Calculations with PBE in GPAW show at which thickness of a film with (001) faces the work function of Cd (fcc) comes to 4.20 eV, within 0.01 eV. The calculations can be done at 6.8, 9, 11.3 and 13.5 Å only.

We start at 6.8 Å. The result is 3.97 eV. The search started from an extreme setting. That run gave a value that was too low. All remaining settings therefore lie on one side. The next choice was 11.3 Å, which gave 4.17 eV.

The value moved the right way but has not reached the target. We continue to 13.5 Å. It yields 4.20 eV. This matches the target within the tolerance, so the search ends after three runs.